Screening crystals of space group P3m1 for a target effective electron mass

Which of 13 crystals of space group P3m1 has an effective electron mass of 0.08 mₑ, within 0.01 mₑ? The effective electron mass is calculated with r2SCAN+SOC in the unnamed code, one candidate at a time. Earlier calculations give the following values of minimum direct gap for the candidates.

| candidate | minimum direct gap (eV) |
|---|---|
| CdHgSnSe3 | 0.794 |
| ScIn2BN4 | 0.949 |
| B3SbAsP | 1.558 |
| MgCd5Te3Se3 | 0.601 |
| Al3SbAsP | 0.944 |
| Ga5In3N8 | 0.741 |
| ZnCdHgSe3 | 0.315 |
| MgCdHgSe3 | 0.570 |
| Si11Ge | 1.665 |
| MgPb5Te3Se3 | 0.979 |
| BeCdHgSe3 | 0.554 |
| Si5GeC6 | 3.529 |
| Sc3Ga5N8 | 2.479 |

The choice of candidates follows a trend seen in earlier results for crystals of space group P3m1, where a larger minimum direct gap mostly goes with a larger effective electron mass.

1. The first candidate is Si5GeC6, with a calculated effective electron mass of 0.45 mₑ.
2. This is above the target, so the next candidate has a smaller minimum direct gap: ScIn2BN4, with a minimum direct gap of 0.949 eV. It gives 0.21 mₑ.
3. Too high. Moving to a smaller minimum direct gap, the next candidate is ZnCdHgSe3 (0.315 eV), with a result of 0.05 mₑ.
4. A linear estimate based on the last two results points to a minimum direct gap of about 0.434 eV, and BeCdHgSe3, the nearest remaining candidate at 0.554 eV, yields 0.08 mₑ.

This lies inside the tolerance, which identifies this crystal as the one sought.